To find a crystal among 14 crystals that contain selenium whose density is 4.484 g/cm³, within 0.200 g/cm³, we run r2SCAN calculations in GPAW for one candidate at a time. The candidates and their known mean atomic mass are these:

| candidate | mean atomic mass (u) |
|---|---|
| GeSnSeS (R3m) | 75.6 |
| Ca3SeO2 (P-3m1) | 38.5 |
| Na4SeS (P4/mmm) | 33.8 |
| Rh3Pb2Se2 (R-3m) | 125.9 |
| Zn4SeS3 (P-43m) | 54.6 |
| KNbSe3 (R3m) | 73.8 |
| Cu2Ag2TeSe (P4mm) | 91.6 |
| ZnCdHg3Te4Se (Cm) | 136.9 |
| MgPb2Se3 (P-3m1) | 112.6 |
| Pb2TeSe (Pm) | 155.2 |
| BaSe (rock salt) | 108.2 |
| PdBiSe (P2_13) | 131.5 |
| Ge7TeSe6 (C2/m) | 79.3 |
| In3BiTe4Se2 (Imm2) | 122.2 |

In earlier results for crystals that contain selenium, the mean atomic mass and the density mostly rise together, those with a higher mean atomic mass having a higher density. We follow this trend in choosing.

A first calculation for GeSnSeS yields a density of 5.128 g/cm³. Since the result is too high, we move to Zn4SeS3, whose mean atomic mass of 54.6 u is lower. Its result is 4.496 g/cm³. This is the crystal we wanted, and the search ended after two runs.